A search among crystals of three elements for a prescribed effective electron mass

Which of 13 crystals of three elements has an effective electron mass of 0.461 mₑ (tolerance 0.020 mₑ)? Candidates are evaluated sequentially with SCAN in VASP. Structural relaxation was performed with PBE before the property calculations.

The band gap of the candidates, known from previous calculations, is listed below.

| candidate | band gap (eV) |
|---|---|
| Si2CO6 (C222) | 6.325 |
| Ge4TeSe3 (R3m) | 0.388 |
| PbIF (P4/nmm) | 2.506 |
| LuYO3 (R32) | 4.750 |
| Li6ZnO4 (P4_2/nmc) | 4.143 |
| BiSbTe3 (Pmc2_1) | 0.429 |
| Li6HgO4 (P4_2/nmc) | 2.192 |
| Si4SnC5 (R3m) | 0.689 |
| ZrHfO4 (P-4m2) | 4.773 |
| AlInS3 (R3c) | 1.963 |
| Al3Ga4As7 (R3m) | 0.834 |
| Si2N2O (Cmc2_1) | 5.376 |
| Zn4TeSe3 (P-43m) | 1.374 |

Candidates are ordered using a trend found earlier for crystals of three elements, in which a larger band gap mostly goes with a larger effective electron mass.

The first calculation, for Si2CO6, yields 0.525 mₑ. This is above the target, so the next candidate has a smaller band gap: Si2N2O, with a band gap of 5.376 eV. It gives 0.448 mₑ. This is the crystal that was sought, and the search ends.